The aim is to find which of 11 crystals that contain tellurium has a maximum zone-centre phonon frequency without LO shift of 297.4 cm⁻¹, within 6.0 cm⁻¹. The maximum zone-centre phonon frequency without LO shift is calculated with r2SCAN in the unnamed code, one candidate at a time. For all candidates, the mean atomic mass is available in advance, as shown below.

| candidate | structure | mean atomic mass (u) |
|---|---|---|
| KInTe2 | I4/mcm | 102 |
| NaSc2CuTe4 | P4/mmm | 86 |
| Ge2Bi2Te4Se | Cm | 128 |
| Mg4Te3Se | P-4m2 | 70 |
| AlGaTe5 | I-4 | 105 |
| ZnCdHgTe3 | Imm2 | 127 |
| NaLiTe | P4/nmm | 53 |
| MgCd5Te6 | P3m1 | 113 |
| Mg6TeSe5 | P3m1 | 56 |
| MgAg2SnTe4 | I-42m | 109 |
| ZnCd4Te3Se2 | R3m | 106 |

For crystals that contain tellurium, earlier results show a general trend: where the mean atomic mass is higher, the maximum zone-centre phonon frequency without LO shift is mostly lower. This trend guides the choice.

1. For the first candidate, ZnCd4Te3Se2, the calculated maximum zone-centre phonon frequency without LO shift is 215.3 cm⁻¹.
2. This is too low, so the next candidate should have a lower mean atomic mass: Mg4Te3Se, with 70 u. It gives 296.2 cm⁻¹.

That result is within the tolerance, so this is the crystal that was sought.